**Searching crystals that contain tin for a target Young's modulus**

The aim was to identify which of 10 crystals that contain tin had a Young's modulus of 71.20 GPa within 2.00 GPa. Candidates were calculated one after the other with r2SCAN in GPAW 26.7.0.

For each candidate, the formation energy had been obtained in earlier calculations. These values are shown below.

| candidate | formation energy (eV/atom) |
|---|---|
| In2CdSnAs4 (I-42m) | -0.3027 |
| SiSn (rock salt) | 0.4310 |
| KSnAs (P6_3mc) | -0.4998 |
| YSn3 (Cu3Au type) | -0.4066 |
| Mg3Sn (Cu3Au type) | -0.1365 |
| SiSn (zinc blende) | 0.1410 |
| SiSn (wurtzite) | 0.1539 |
| MgCuSn (half-Heusler) | -0.1930 |
| GeSn (Pmma) | 0.0686 |
| Rb2SnCl6 (Fm-3m) | -1.7615 |

The selection relied on a trend observed earlier for crystals that contain tin: where the formation energy was higher, the Young's modulus was mostly higher as well.

The first candidate was YSn3, with a calculated Young's modulus of 53.21 GPa. This result was too low, so a crystal with a higher formation energy was taken next: GeSn, with 0.0686 eV/atom, gave 83.62 GPa. Drawing a straight line through the last two results gave an estimated formation energy of about -0.1255 eV/atom. The closest remaining candidate was Mg3Sn, with -0.1365 eV/atom, which gave 73.02 GPa. This crystal was therefore identified as the one sought, and the search ended after three runs.